The search is for a crystal among 12 crystals that contain aluminium whose bulk modulus is 104.2 GPa within 4.0 GPa. Calculations with r2SCAN in the unnamed plane-wave code are done for one candidate at a time.

Values of formation energy known from earlier calculations are listed below for each candidate:

| candidate | formation energy (eV/atom) |
|---|---|
| Sc4AlInN6 (C2/m) | -1.6161 |
| AlB2SbP2 (P3m1) | -0.0691 |
| TiTaAlRu (P4mm) | -0.3612 |
| ScAl2InO6 (R3) | -3.0251 |
| YAl2 (cubic Laves) | -0.5962 |
| Ti2AlB (P6_3/mmc) | -0.4017 |
| AlB2SbAsP (Cm) | -0.0134 |
| AlIn3N4 (P-43m) | -0.4286 |
| Al5AsN4 (I-4) | -1.1931 |
| Ti2AlGa (Pmmm) | -0.4959 |
| NbAl5 (P6_322) | -0.2333 |
| Al2Pt (antifluorite) | -0.9727 |

Among crystals that contain aluminium, bulk modulus mostly falls as formation energy rises according to earlier results. This trend was used to pick the next candidate.

For AlIn3N4, taken as the first candidate, 156.1 GPa is obtained.

The value is too high. A candidate with a higher formation energy, AlB2SbAsP at -0.0134 eV/atom, was calculated next and yields 101.9 GPa.

The result lies within tolerance, so this is the crystal being searched for.